In this example we ask which of 11 crystals of space group P4/m has a density of 5.68 g/cm³, within 0.20 g/cm³. The density is calculated for one candidate at a time, using PBEsol in VASP 6.6.1.

The following table lists the known mean atomic mass of each crystal.

| candidate | mean atomic mass (u) |
|---|---|
| Te3SeO12 | 40.86 |
| Li2NbBiO6 | 41.18 |
| Ni4CuSn5 | 89.19 |
| HfNb5B4 | 68.63 |
| Li2VBiO6 | 36.98 |
| HfTi5Ge4 | 70.83 |
| TaNbAg2O6 | 58.56 |
| Hf5NbB4 | 102.86 |
| Al5Rh4Ir | 73.88 |
| Rb2SnPbCl6 | 70.95 |
| HfTi5Ga4 | 69.67 |

To choose among the candidates, we can draw on earlier results for crystals of space group P4/m. In these, crystals with a higher mean atomic mass mostly have a higher density.

To begin with, we calculate HfTi5Ga4 and find a density of 7.09 g/cm³. This is too high, so we next choose a crystal with a lower mean atomic mass: TaNbAg2O6, whose mean atomic mass is 58.56 u. It gives 8.12 g/cm³. This is a step in the wrong direction, although the rule of thumb suggested otherwise. The mean atomic mass is clearly not all that counts, as the case of TaNbAg2O6 shows. Since the value is too high, the next candidate should have a lower mean atomic mass. We take Li2VBiO6 (36.98 u) and find 5.49 g/cm³. This is the crystal we were looking for, and the search ends here after three runs.